The question here is at which shear strain between [1-100] and [11-20] the mean nearest-neighbour distance of BaFeO3 (P6_3/mmc) comes within 0.001 Å of 2.061 Å. I answered it with PBEsol calculations in SIESTA 5.4.2. Only the settings 0, +2.25, +4.5 and +6.75 % are open to calculation here.

I started at 0 %, which gives 2.068 Å. My first run used a setting at one end of the range, and its value came out too high. That leaves only the settings on one side, so I ran +2.25 % next. It gives 2.061 Å. I accepted this value, since it lies within the tolerance, and made no further runs.